A target basal-plane product of resistivity and mean free path among crystals of space group R3m that contain nitrogen

Which of these 9 crystals of space group R3m that contain nitrogen reaches a basal-plane product of resistivity and mean free path of 41.622 ×10⁻¹⁶ Ω m²? A miss of up to 1.000 ×10⁻¹⁶ Ω m² is allowed. We compute the basal-plane product of resistivity and mean free path of one candidate after another, using PBE in VASP 6.6.1.

Earlier calculations give the volume per atom of each candidate. They are listed below.

```
candidate  volume per atom (Å³)
HfNbCN                    11.56
In2SbN                    24.84
TiCrCN                     9.34
ZrNbCN                    11.78
Ga2AsN                    17.43
TiNbCN                    10.49
InBSbN                    17.81
VWCN                       9.92
TiMoN                     12.31
```

For crystals of space group R3m that contain nitrogen, earlier results link volume per atom and basal-plane product of resistivity and mean free path. Where the volume per atom is larger, the basal-plane product of resistivity and mean free path is mostly larger too. That steers the search.

ZrNbCN comes first. Its basal-plane product of resistivity and mean free path is 8.281 ×10⁻¹⁶ Ω m². That is too low. So we pick a crystal with a larger volume per atom: InBSbN, whose volume per atom is 17.81 Å³. It gives 40.926 ×10⁻¹⁶ Ω m². The search ends here. This crystal is the one.